### Selecting from crystals of four elements a crystal of given effective hole mass

Among 13 crystals of four elements, we seek one whose effective hole mass is 0.37 mₑ within 0.05 mₑ, calculating candidates one by one with r2SCAN+rVV10 in VASP. Previous calculations provide the band gap for all of the candidates. These values are given below.

```
candidate	band gap (eV)
Sc3Al2InN6 (C2)	1.71
ScBiTe2S (R3m)	0.91
WMo3Te6Se2 (P3m1)	0.38
Y3BiSe2O4 (Amm2)	2.18
Ba2TiPbO6 (P4/mmm)	1.18
Al3B5P2N6 (P3m1)	0.32
Y6ScAlN8 (P2/m)	0.57
Al2B4As3N3 (Amm2)	0.81
GeSnTeS (R3m)	0.46
Pb4Bi4Te5Se5 (Pm)	0.85
H4CN2O (P-42_1m)	5.53
PtSn2Se3S3 (Cm)	1.14
Zr2Sn2SeS7 (P3m1)	0.75
```

Among crystals of four elements, a larger band gap has generally gone together with a larger effective hole mass in earlier results. The search makes use of this.

1. The calculation for Sc3Al2InN6, the first candidate, yields 0.52 mₑ.
2. This is too high, so a crystal with a smaller band gap is taken next: Ba2TiPbO6, whose band gap is 1.18 eV. It gives 1.30 mₑ.
3. The result for Ba2TiPbO6 has moved away from the target, contrary to the rule of thumb, so the band gap is evidently not all that matters. The search continues nonetheless. As the result exceeds the target, the next candidate should have a smaller band gap. Al3B5P2N6, with 0.32 eV, yields 0.11 mₑ.
4. Joining the last two results by a straight line suggests a band gap near 0.51 eV. Among those left, GeSnTeS (0.46 eV) is the nearest and gives 0.13 mₑ.
5. To raise the result, a candidate with a larger band gap is needed, and Zr2Sn2SeS7 (0.75 eV) is calculated next, giving 0.34 mₑ.

As the value lies within the tolerance of the target, this crystal is the one sought, found after five runs.